# Finding a crystal with a target ionisation energy among films that contain tellurium

I looked for a crystal among 12 films that contain tellurium whose ionisation energy is 5.482 eV to within 0.090 eV, computing one at a time with PBE+D3(BJ) in CP2K. Geometries come from an earlier relaxation with PBEsol. The band gap of every candidate is already known from previous calculations:

| candidate | crystal structure | film | band gap (eV) |
|---|---|---|---|
| LaTeF(100) | P4/nmm | 4.3 Å | 2.02 |
| LiAgTe(110) | half-Heusler | 9.2 Å | 1.21 |
| AlInTe3(0001) | R-3 | 6.5 Å | 0.40 |
| Sr2Li2TeC(100) | Pmn2_1 | 8.2 Å | 0.30 |
| Zn3TeSeS(11-20) | P3m1 | 8.1 Å | 2.00 |
| HgZnTe2(11-20) | R3m | 4.4 Å | 1.70 |
| Cd5TeSeS3(11-20) | R3m | 4.2 Å | 2.16 |
| NaSbTeSe(11-20) | R3m | 10.6 Å | 0.80 |
| KAgTe(100) | P4/nmm | 9.4 Å | 0.77 |
| ZnCdHgTe3(11-20) | P3m1 | 6.7 Å | 1.52 |
| InTe(010) | C2/m | 8.9 Å | 0.54 |
| ZnTe(10-10) | wurtzite | 7.4 Å | 1.82 |

Earlier results for films that contain tellurium show that a larger band gap mostly goes with a higher ionisation energy, which guides the choice here. The first candidate is InTe(010), with an ionisation energy of 4.940 eV. Too low. A larger band gap should help, so the next candidate is NaSbTeSe(11-20), with a band gap of 0.80 eV. It gives 4.595 eV. NaSbTeSe(11-20) breaks the rule of thumb and moves away from the target. The band gap isn't everything. As the value fell short of the target, ZnCdHgTe3(11-20), whose band gap is larger at 1.52 eV, was calculated next and gave 5.054 eV. As the value fell short of the target, ZnTe(10-10), whose band gap is larger at 1.82 eV, was calculated next and gave 5.131 eV. Too low. A larger band gap should help, so the next candidate is LaTeF(100), with a band gap of 2.02 eV. It gives 5.449 eV. It matches 5.482 eV, which ends the search after five runs.